The question here is which biaxial strain in the (0001) plane sets the mean nearest-neighbour distance of Mg4CdTeS4 (R3m) to 2.5216 Å, within 0.0008 Å, and we answer it with PBE calculations in VASP. The available settings are -2, -1, 0, +1 and +2 %, and no others.

Our first run uses 0 % and returns 2.5146 Å.
The value so far is too low. Since stretching a crystal usually moves its atoms apart, the next run moves to +1 %, which gives 2.5191 Å.
The last two runs, joined by a straight line, point to about +1.6 %. At +2 %, the nearest available setting, the result is 2.5233 Å.
Neither +1 % nor +2 % gives a result within the tolerance, although the target of 2.5216 Å lies between them and no setting exists in between. The nearest result belongs to +2 %, with 2.5233 Å, and a straight line through both results meets the target at approximately +1.6 %.